# Locating a wanted mean nearest-neighbour distance among crystals that contain niobium

The mean nearest-neighbour distance of 11 crystals that contain niobium is calculated one by one with r2SCAN in VASP until one comes within 0.0300 Å of 2.1611 Å.

Each candidate's mean atomic mass is known beforehand and is shown in the following table.

```
candidate,mean atomic mass (u)
NbO2 (Pa-3),42
Nb8Ni2SiSn (P422),84
La2TaNbO8 (P2),57
NbSe (NiAs type),86
Li2NbBiO6 (Fm-3m),41
TiTaNb2Cu4 (P4mm),84
LaTiTaNbO8 (P2),49
Nb2PtRu (P4/mmm),120
Ta2NbC3 (Cmcm),82
NbVCN (P3m1),42
Nb2C (Pnma),66
```

Among crystals that contain niobium, a higher mean atomic mass has mostly gone with a larger mean nearest-neighbour distance in earlier results, and the search uses this as a guide.

NbO2 is calculated first. Its mean nearest-neighbour distance is 2.0649 Å. With the value too low, a candidate with a higher mean atomic mass follows. LaTiTaNbO8, whose mean atomic mass is 49 u, gives 1.9618 Å. The rule of thumb does not hold for LaTiTaNbO8, whose result moved away from the target. Other factors besides the mean atomic mass play a part, and the search goes on. With the value too low, a candidate with a higher mean atomic mass follows. Nb2C, whose mean atomic mass is 66 u, gives 2.1795 Å. With this, the search has found the crystal it was looking for after three runs.